### A search over the thickness of a film with (110) faces for the mean nearest-neighbour distance of CdSiP2 (I-42d)

At which thickness of a film with (110) faces does the mean nearest-neighbour distance of CdSiP2 (I-42d) come to 2.2804 Å, within 0.0010 Å? This is determined here with PBEsol calculations carried out in the unnamed plane-wave code. It should be kept in mind that the runs are restricted to the settings 6, 10, 14 and 18 Å.

The first calculation, at 10 Å, gives 2.2960 Å.

This is too high, and a single run does not show which way the setting should move, so a second run is made at 6 Å. It gives 2.2800 Å.

With this result the target of 2.2804 Å is met within the tolerance, and the search ends.